One at a time, 16 crystals that contain silicon are calculated with PBE in the unnamed plane-wave code until one shows a formation energy of 0.29 eV/atom, within 0.04 eV/atom. For each candidate, earlier calculations give the volume per atom shown in the table.

| candidate | structure | volume per atom (Å³) |
|---|---|---|
| Si5PbN8 | Pm | 11.65 |
| SrSi2 | P4_132 | 23.50 |
| Ti3Ir3SiGe2 | P3 | 15.31 |
| Fe3Co4Ni2Si3 | P-3m1 | 11.15 |
| ZrTiSi3Ge | C2 | 15.94 |
| TaNbMoSi6 | P2 | 14.32 |
| ZrTaMo2Si4 | Pmm2 | 15.95 |
| ZnSiSb2 | R3m | 28.60 |
| SiGe4SnPb2 | Amm2 | 29.41 |
| Ni6MoSi6 | P6/mmm | 11.92 |
| CoNiSi2 | P2_1 | 11.13 |
| ZnSi2SnO7 | C2 | 11.70 |
| ZnSiP2 | Ama2 | 19.47 |
| TiCoPt3Si10 | R3m | 15.77 |
| SiGe | Amm2 | 21.98 |
| SiSn2Pb5 | R3m | 38.92 |

Since earlier results for crystals that contain silicon show a larger volume per atom mostly going with a higher formation energy, the candidates are chosen accordingly.

Calculated first, ZrTiSi3Ge gives -0.50 eV/atom. That is too low, so a crystal with a larger volume per atom comes next: ZnSiSb2, whose volume per atom is 28.60 Å³. It gives 0.09 eV/atom. Too low a result calls for a larger volume per atom, and SiGe4SnPb2, with 29.41 Å³, gives 0.19 eV/atom. With the result below the target, SiSn2Pb5 is chosen for its larger volume per atom of 38.92 Å³. It gives 0.27 eV/atom. Since this is within the tolerance of the target value, this crystal is the one that was looked for, found after four runs.